Films that contain copper: selection by electron affinity

Which of 8 films that contain copper has an electron affinity of 2.8 eV, within 0.1 eV? To answer this, the electron affinity is calculated for one candidate at a time with HSE03 in VASP. The calculations start from structures previously relaxed with PBEsol. Earlier calculations give the band gap of each candidate, as listed below.

| candidate | crystal structure | film | band gap (eV) |
|---|---|---|---|
| Cu2SnS3(010) | Cc | 17.1 Å | 0.651 |
| AlCuSe2(110) | I-42d | 5.9 Å | 1.312 |
| LaCuSeO(100) | P4/nmm | 4.0 Å | 1.901 |
| AlGaCu2O4(10-10) | P-3m1 | 12.6 Å | 2.104 |
| GaCu2BSe4(100) | I-4 | 10.8 Å | 0.717 |
| CuH(10-10) | wurtzite | 12.2 Å | 1.210 |
| CuI(110) | zinc blende | 14.7 Å | 2.653 |
| Cu2O(111) | Pn-3m | 4.9 Å | 1.802 |

For films that contain copper, earlier results indicate that the electron affinity is mostly smaller where the band gap is larger. This trend guides the choice.

First in line is GaCu2BSe4(100). Its calculated electron affinity is 5.0 eV. This is too high, so a crystal with a larger band gap comes next: AlGaCu2O4(10-10), whose band gap is 2.104 eV. It gives 3.5 eV. The value is above the target. Moving to a larger band gap, the search turns to CuI(110) (2.653 eV), which gives 2.8 eV. That crystal meets the target of 2.8 eV, and the search stops here.